PBEsol+D3(BJ) calculations in SIESTA are used to find at which pressure the mean nearest-neighbour distance of CdSe (zinc blende) equals 2.520 Å, within 0.004 Å. Calculations can be carried out only at the following settings: 0, 2, 4, 6 and 8 GPa.

Starting at 0 GPa, the result is 2.600 Å.

Because pressure usually brings the atoms closer together, a value that is too high indicates which side to search next. The choice is 2 GPa, giving 2.572 Å.

From a linear estimate through the last two runs, the target lies near 5.7 GPa. The run at 6 GPa, the closest available, gives 2.531 Å.

Using a straight line through the last two runs, the estimate is about 7.1 GPa. The nearest setting, 8 GPa, yields 2.512 Å.

None of the available settings gives a result within the tolerance. The target of 2.520 Å falls between the results of the neighbouring settings 6 GPa and 8 GPa. 8 GPa is the closer of the two, with 2.512 Å, and a straight line between both results meets the target at about 7.2 GPa.